For CdSnP2 (R3m), the share of P replaced by Te is varied until the lattice parameter c equals 20.252 Å within 0.007 Å. All runs use PBEsol in VASP 6.6.1. Only the settings 0, 7.14, 12.5 and 25 % can be used for runs.

A first run at 12.5 % gives 20.269 Å.

The value is too high, and the direction to go is not yet clear. A second run at 7.14 % gives 20.252 Å.

The target is reached within the tolerance, and the search is stopped.